## A search through crystals that contain zinc for a given formation energy

The task is to pick out, among 15 crystals that contain zinc, one with a formation energy of −1.04 eV/atom, within 0.07 eV/atom. Each candidate is calculated in turn with r2SCAN in VASP 6.6.1. For every candidate, the mean nearest-neighbour distance is known from previous calculations, as the following table shows.

```
candidate     structure  mean nearest-neighbour distance (Å)
Zn6Te2Se3S         P3m1                                2.458
Mg3Zn2CdTe6          Pm                                2.723
MgSc4ZnS8         F-43m                                2.449
Zn2Hg3Te4Se          Cm                                2.655
ZnCd2HgS4          P3m1                                2.470
ZnAu3        Cu3Au type                                2.871
Zn3Sn3As4         P-42m                                2.663
MgZn3S4           P-43m                                2.353
ZnMoN2            P-3m1                                2.095
ZnAlGaS4            I-4                                2.276
Mg2ZnCu3S6         P2/m                                2.389
Zn8Te7Se           Pmm2                                2.597
ZnO            wurtzite                                1.975
Ca3ZnO4            R-3m                                2.319
Zn5CdTe6             Cm                                2.658
```

The choice is guided by a trend seen in earlier results for crystals that contain zinc: those with a larger mean nearest-neighbour distance mostly have a higher formation energy as well.

The calculation begins with ZnAu3 and returns −0.12 eV/atom. The value lies above the target. A smaller mean nearest-neighbour distance is needed, and Zn2Hg3Te4Se, with 2.655 Å, gives −0.35 eV/atom. A linear estimate places the target at a mean nearest-neighbour distance of around 2.007 Å, so the next candidate is ZnO, whose mean nearest-neighbour distance is 1.975 Å. It gives −1.66 eV/atom. A straight line through the last two results puts the target at a mean nearest-neighbour distance of about 2.297 Å. Of the crystals left, ZnAlGaS4 comes closest with 2.276 Å, and it gives −1.05 eV/atom. With that, the target of −1.04 eV/atom is met within the tolerance, and the search has found its crystal after four runs.